Choice of the biaxial strain in the (10-10) plane for a prescribed mean nearest-neighbour distance of YScGa2O6 (P-3m1)

Objective: the biaxial strain in the (10-10) plane at which YScGa2O6 (P-3m1) has a mean nearest-neighbour distance of 2.0127 Å, to within 0.0020 Å. Method: CHGNet 0.3.0 as implemented in the chgnet package. Calculations are available only at the following settings: -3, -1.5, 0, +1.5 and +3 %.

The search starts at 0 %, giving 2.0037 Å. The result so far is too low. Given that stretching a crystal usually moves its atoms apart, +3 % is chosen next and yields 2.0175 Å. The linear estimate is +2.0 %. The nearest setting, +1.5 %, is calculated next and gives 2.0116 Å. The target of 2.0127 Å is thus reached within tolerance after three runs.

All runs described above are listed below in the order performed.

```
strain (%)  mean nearest-neighbour distance (Å)
0                                        2.0037
3                                        2.0175
1.5                                      2.0116
```